**Searching crystals of space group Cm for a target band gap**

Search over 9 crystals of space group Cm for a band gap of 2.829 eV, within 0.080 eV. One SCAN calculation per candidate, run in GPAW 26.7.0. The crystal structures had been relaxed with PBEsol before these calculations. The table lists the mean atomic mass, known beforehand, for each candidate.

| candidate | mean atomic mass (u) |
|---|---|
| AlGaB2N4 | 22 |
| AlGa5As6 | 69 |
| Ni7IrSi8 | 52 |
| AlGa5N6 | 38 |
| Al2GaInP4 | 45 |
| AlGa5P6 | 47 |
| Sn4Se3S5 | 73 |
| AlIn3P4 | 62 |
| Li4VInO6 | 24 |

In earlier results for crystals of space group Cm, mean atomic mass and band gap mostly move in opposite directions: a higher mean atomic mass goes with a smaller band gap. The next candidate is chosen on that basis.

1. First candidate: Sn4Se3S5, band gap 0.745 eV.
2. The result is too low. Moving to a lower mean atomic mass, Al2GaInP4 at 45 u gives 1.778 eV.
3. To bring the value up, Li4VInO6 is chosen for its lower mean atomic mass (24 u). Result: 2.832 eV.

This crystal meets the target within the tolerance. The search stops here.